The task is to find, among 12 crystals of two elements, a crystal whose effective hole mass is 1.9 mₑ, within 0.1 mₑ. Each candidate is calculated in turn with PBEsol as implemented in Quantum ESPRESSO. As a starting point, the table below gives the band gap of each candidate, taken from earlier calculations.

\begin{tabular}{lrr}
\hline
candidate & structure & band gap (eV) \\
\hline
Si9Ge & Imm2 & 0.40 \\
Li3As & Fm-3m & 1.17 \\
ZrO2 & P4\_2/mnm & 3.59 \\
ZnSe & R3m & 1.25 \\
InI & Cmcm & 0.87 \\
B6Bi & R-3m & 0.76 \\
Li3N & P6\_3/mmc & 1.21 \\
BeSe & P4\_2/mnm & 2.72 \\
PbS & P6\_3/mmc & 1.28 \\
ZnF2 & P3\_121 & 3.76 \\
Y2O3 & P2\_1/m & 2.75 \\
SiS2 & I-42d & 2.90 \\
\hline
\end{tabular}

Earlier results for crystals of two elements show a tendency for the effective hole mass to be larger when the band gap is larger. This is used to guide the selection. The first candidate is Li3N, with an effective hole mass of 1.1 mₑ. The result lies below the target. Moving to a larger band gap, we calculate BeSe (band gap 2.72 eV) and find 0.5 mₑ. The result for BeSe moved away from the target, against the rule of thumb, so the band gap is not all that counts. The search continues. Since the result is too low, the next candidate should have a larger band gap. We choose ZnF2, with 3.76 eV, and obtain 2.8 mₑ. A straight line through the last two results puts the target at a band gap of about 3.35 eV. Of the crystals left, ZrO2 comes nearest, with 3.59 eV, and gives 1.9 mₑ. The search thus ends with this crystal, which meets the target within the tolerance.